### Finding the biaxial strain in the (001) plane that gives LaAlGe (I4_1md) a target volume per atom

The aim was a volume per atom of 24.045 Å³ for LaAlGe (I4_1md), to within 0.050 Å³, by adjusting the biaxial strain in the (001) plane. The calculations used PET-OMAD-S in UPET 0.3.1. It should be said that the calculations are restricted to 0, +1.2, +2.4 and +3.6 %.

At 0 %, the calculation gives 22.916 Å³.

Because stretching a crystal usually gives it more volume, and the current value is too low, the appropriate next step is +2.4 %. The run there gives 23.644 Å³.

Drawing a straight line through the two most recent points puts the target near +3.7 %, so the next run is at +3.6 %, the closest setting available, and it yields 24.015 Å³.

This lies within the tolerance, so the search ends here.